The search concerned BiAsTeSe2 (single layer): at which biaxial strain in its plane would its film height be 7.20 Å, within 0.01 Å? It was carried out with PBE in GPAW 26.7.0. Calculations could be performed at -2, -1, 0, +1 and +2 %, and at these settings alone.

The first run, at 0 %, gave 7.06 Å.

As the result lay below the target and the direction was not yet known, a second run was made at +1 %. This gave 7.00 Å.

A linear estimate from the last two runs placed the target near -2.3 %. The run was made at the nearest available setting, -2 %, and gave 7.20 Å.

The result was therefore close enough to the target of 7.20 Å, and no further runs were made.